## Matching a wanted density within crystals of space group P3m1

I looked for a crystal among 12 crystals of space group P3m1 whose density is 6.114 g/cm³ to within 0.100 g/cm³, computing one at a time with PET-OMAD-S+D3(BJ) in UPET. Known mean atomic mass of each candidate:

| candidate | mean atomic mass (u) |
|---|---|
| CdPbTe2 | 143.7 |
| Zn2Cd4Se3S3 | 76.1 |
| Al4Te2SeS | 59.3 |
| GaInSbAs | 95.3 |
| Al2GaP3 | 36.1 |
| AlGaPN | 35.4 |
| Al2GaP2N | 33.3 |
| Ga2InN3 | 49.4 |
| Ga6As5P | 68.7 |
| Al4TeSe2S | 53.2 |
| Cd3Te2S | 104.1 |
| Zn6TeSe3S2 | 68.4 |

Going by past results for crystals of space group P3m1, those with a higher mean atomic mass mostly show a higher density, and the candidate is chosen accordingly. GaInSbAs goes first and gives a density of 5.772 g/cm³. Fell short. Next, Cd3Te2S, whose mean atomic mass is higher at 104.1 u, gives 5.805 g/cm³. Too low. A higher mean atomic mass should help, so the next candidate is CdPbTe2, with a mean atomic mass of 143.7 u. It gives 6.246 g/cm³. The search stops here with no candidate found. Both the data so far and the guiding rule point to a mean atomic mass between 104.1 u and 143.7 u. No untried crystal has one in that range. The closest after three runs was the value for CdPbTe2, 6.246 g/cm³.